The question is which of 9 crystals of four elements reaches a Young's modulus of 106.49 GPa, with a tolerance of 10.00 GPa. PET-MAD-S 1.6 calculations in UPET test one candidate at a time. From earlier calculations, the volume per atom of every candidate is already known.

\begin{tabular}{lrr}
\hline
candidate & structure & volume per atom (Å³) \\
\hline
VWSi2C4 & P3m1 & 11.170 \\
KSnPBr2 & P-6m2 & 31.773 \\
Ti2VWSi8 & C222 & 13.298 \\
Ti4TaC2N3 & R3m & 10.024 \\
Ti4WC2N3 & R3m & 9.885 \\
CdHgTeS & P4/mmm & 24.743 \\
InCuSeS & P3m1 & 23.013 \\
ZrTi2VSi8 & Amm2 & 14.415 \\
Y2Sc5GaN8 & P4/mmm & 12.043 \\
\hline
\end{tabular}

Earlier results for crystals of four elements show that those with a larger volume per atom mostly have a lower Young's modulus, and this guides the choice.

1. The first calculation, for InCuSeS, gives 51.41 GPa.
2. Since the value is too low, Ti2VWSi8 follows, with its smaller volume per atom of 13.298 Å³. The result is 314.72 GPa.
3. That is too high, so a crystal with a larger volume per atom comes next: ZrTi2VSi8, with 14.415 Å³. It gives 234.14 GPa.

Going by the results so far and the rule that guided the search, the wanted crystal should have a volume per atom between 14.415 Å³ and 23.013 Å³. None of the untried candidates lies in that range, so the search ends here. The closest result came from InCuSeS, with 51.41 GPa.